Screening crystals that contain scandium for a prescribed bulk modulus

Which of the 12 crystals that contain scandium has a bulk modulus of 111.07 GPa? A result within 5.00 GPa is accepted, and the bulk modulus is obtained for each candidate separately from MACE-MPA-0 calculations in MACE 0.3.16. The mean nearest-neighbour distance of each candidate is known from earlier calculations and is listed in the table below.

```
candidate         structure  mean nearest-neighbour distance (Å)
ScGaInAs3              I4mm                                2.670
ScPdSb         half-Heusler                                2.757
ScTiFe2O6                R3                                1.976
LaSc3            Cu3Au type                                3.396
ScAl3In2N6             P3m1                                1.982
ScAl6Ga4InN12            P1                                1.924
ScAuS2                 R-3m                                2.379
Sc2N               I4_1/amd                                2.227
ScAl2InN4                Pm                                1.959
ScGaO3                  R3c                                1.976
ScHf2NbO8              Cmm2                                2.039
ScInCdO4               Imma                                2.167
```

Earlier results for crystals that contain scandium show a tendency for a larger mean nearest-neighbour distance to go with a lower bulk modulus, and this tendency guides the search.

For LaSc3, taken first, the bulk modulus comes out as 47.13 GPa. As the result is too low, ScPdSb is taken next, its mean nearest-neighbour distance of 2.757 Å being smaller. The calculation gives 96.08 GPa. A straight line through the last two results puts the target at a mean nearest-neighbour distance of about 2.561 Å. Of the remaining candidates, ScGaInAs3 comes nearest (2.670 Å), and it gives 55.73 GPa. The rule of thumb is not followed by ScGaInAs3, whose result lies further from the target. Factors other than the mean nearest-neighbour distance must therefore play a part, and the search is continued. Since the result falls short of the target, the next candidate should have a smaller mean nearest-neighbour distance. ScInCdO4 is chosen (2.167 Å), and 129.36 GPa is obtained. The linear estimate from the last two results is a mean nearest-neighbour distance of about 2.292 Å. Since Sc2N, at 2.227 Å, is the closest candidate remaining, it is calculated next, giving 113.27 GPa. The crystal sought has thus been found, after five runs.